The question addressed was at which pressure the band gap of BaS (rock salt) attains 1.87 eV, within 0.02 eV. It was answered by PBEsol calculations performed with the unnamed plane-wave code. No runs can be carried out except at -2, -1, 0, 0.3, 0.7, 1.5, 3, 5, 7.5 and 10 GPa.

The starting point was 7.5 GPa, for which 1.76 eV was found. With the value below the target and only one run available, a second point was required. At 1.5 GPa, 1.98 eV was obtained. Drawing a straight line through the last two points yields about 4.50 GPa for the target. The next run was therefore performed at 5 GPa, giving 1.86 eV. The tolerance is met, and the search is concluded with three runs in total.